Matching a wanted band gap among crystals that contain zirconium

Here the aim is to find, among 9 crystals that contain zirconium, one with a band gap of 4.50 eV, within 0.20 eV. The calculations use HSE06 in VASP and cover one candidate at a time. Before these calculations, the structures were relaxed with r2SCAN. The table lists each candidate with its mean atomic mass, which is already known.

| candidate | structure | mean atomic mass (u) |
|---|---|---|
| ZrS2 | fluorite | 51.78 |
| ZrTi3Si3Ge | Pm | 48.96 |
| Zr2SnPb3O9 | Amm2 | 71.12 |
| ZrHfSn2S8 | C2/m | 63.63 |
| ZrHf4Ti3O4 | Cm | 84.40 |
| LaZrNO2 | I2_12_12_1 | 55.23 |
| ZrSi3O8 | Immm | 25.29 |
| ZrAlAgTe4 | I-4 | 105.21 |
| MgZrTiO5 | Amm2 | 30.42 |

Among crystals that contain zirconium, the mean atomic mass and the band gap mostly move in opposite directions. So a higher mean atomic mass points to a smaller band gap. This guides the next choice.

1. ZrTi3Si3Ge is the first candidate. Its band gap is 0.00 eV.
2. This lies below the target. A crystal with a lower mean atomic mass is tried next: ZrSi3O8, at 25.29 u. The result is 5.03 eV.
3. On a straight line through the last two points, the target lies at a mean atomic mass of about 27.78 u. MgZrTiO5, with 30.42 u, is nearest among those left. Its result is 4.74 eV.

The search ended without a match. From the results so far and the search rule, the wanted crystal should have a mean atomic mass between 30.42 u and 48.96 u. None of the untried candidates lies in that range. The closest result was that of MgZrTiO5, with 4.74 eV.